### Control of the density of BAs (zinc blende) by way of the pressure

At which pressure does the density of BAs (zinc blende) reach 5.364 g/cm³, within 0.020 g/cm³? Calculations with PET-OMat-S in UPET 0.3.1 are used to find out. The accessible settings are limited to 0, 2.5, 5, 7.5 and 10 GPa.

The search begins at 0 GPa, which gives 5.090 g/cm³. The current result is too low, and pressure raises the density. This points to 5 GPa as the next setting. The run there gives 5.279 g/cm³. The last two runs, joined by a straight line, meet the target near 7.2 GPa. Of the available settings, 7.5 GPa is closest. It gives 5.366 g/cm³. This meets the tolerance. The search is complete.

All runs are collected in the following table, in chronological order.

| pressure (GPa) | density (g/cm³) |
|---|---|
| 0 | 5.090 |
| 5 | 5.279 |
| 7.5 | 5.366 |